Task: find the share of S replaced by Se at which the formation energy of BiSCl (Pnma) reaches -0.733 eV/atom, within 0.003 eV/atom. Calculations use PBE+D3(BJ) in VASP 6.6.1. We can run at 0, 25, 50, 75 and 100 % and at no other setting.

Run 1 at 50 % gives -0.745 eV/atom. That is too low. One run does not show which way to go, so a second run is made at 0 %. It gives -0.786 eV/atom. A linear estimate puts the target near 65 %. The run at 75 %, the nearest available, gives -0.731 eV/atom. That meets the target of -0.733 eV/atom within the tolerance. No further runs are needed.